At which strain along [010] under uniaxial stress does the volume per atom of Sc2AlIn3N6 (Amm2) come to 11.413 Å³, within a tolerance of 0.010 Å³? This is established through calculations with PBEsol using VASP. Calculations can be performed only at the following settings: -3, -1.5, 0, +1.5 and +3 %.

The search begins at 0 %, where the result is 11.535 Å³. It is known that stretching a crystal usually gives it more volume. As the value at this stage is too high, the search proceeds to -1.5 %, which gives 11.467 Å³. According to a linear estimate from the last two runs, the target lies at about -2.7 %. The calculation is carried out at -3 %, the nearest available setting, and produces 11.408 Å³. The result is therefore close enough to the target of 11.413 Å³, and the search ends after three runs.

The table that follows lists each run in the order in which it was made.

```
strain (%)	volume per atom (Å³)
0	11.535
-1.5	11.467
-3	11.408
```